One of 12 crystals that contain carbon is to be found whose formation energy is -1.576 eV/atom, to within 0.080 eV/atom. PBEsol calculations in SIESTA treat one candidate at a time. Each candidate's volume per atom, as found in earlier calculations, is given in the table.

```
candidate    structure  volume per atom (Å³)
Zr4TaNbW2C8        P-1                11.560
HfWC2             R-3m                11.119
Si3Ge3SnC           Cm                19.572
NbVC2           P4/mmm                10.098
Ti2CN             Pmm2                 9.656
Hf2Nb4B3C2          C2                13.032
NbSi4Ge4C          R3m                19.372
GeSn5C4            R3m                18.596
AlWCN             P3m1                11.824
Ti2CN             R-3m                 9.662
Mg2Ag2CO           R3m                14.965
HfTi2C3         I4/mmm                10.831
```

For crystals that contain carbon, a larger volume per atom has mostly gone with a higher formation energy in earlier results, and the choice follows this. Starting with GeSn5C4, the calculation gives 0.814 eV/atom. Since the value is too high, the next candidate has a smaller volume per atom: Ti2CN (Pmm2), with 9.656 Å³. Result: -1.599 eV/atom. This crystal meets the target -1.576 eV/atom, and the search ends.